Searching among crystals of three elements for a crystal with a chosen mean nearest-neighbour distance

Among 11 crystals of three elements, one with a mean nearest-neighbour distance of 1.957 Å within 0.020 Å is sought. The calculations use HSE06 in the unnamed code, one candidate at a time. Below, each candidate is listed with its known mean atomic mass.

```json
[
  {"candidate": "BaPtSi3 (I4mm)", "mean atomic mass (u)": 83},
  {"candidate": "La2CuO4 (I4/mmm)", "mean atomic mass (u)": 58},
  {"candidate": "TaNbN2 (Amm2)", "mean atomic mass (u)": 75},
  {"candidate": "BaTaO3 (cubic perovskite)", "mean atomic mass (u)": 73},
  {"candidate": "ZrTiO4 (Pmmm)", "mean atomic mass (u)": 34},
  {"candidate": "SiGeO4 (F-43m)", "mean atomic mass (u)": 27},
  {"candidate": "TiVN (P4/nmm)", "mean atomic mass (u)": 38},
  {"candidate": "Sc3InN (Pm-3m)", "mean atomic mass (u)": 53},
  {"candidate": "CeSnO4 (P4/mmm)", "mean atomic mass (u)": 54},
  {"candidate": "PbTiO3 (P4mm)", "mean atomic mass (u)": 61},
  {"candidate": "ZnSnP2 (I-42d)", "mean atomic mass (u)": 62}
]
```

Guiding the choice is a rule from earlier results for crystals of three elements: a higher mean atomic mass mostly comes with a larger mean nearest-neighbour distance.

The first candidate is TaNbN2, with a mean nearest-neighbour distance of 2.190 Å. Since the result is too high, PbTiO3 is chosen next for its lower mean atomic mass of 61 u, and it gives 1.966 Å. With this result the crystal that was looked for has been found.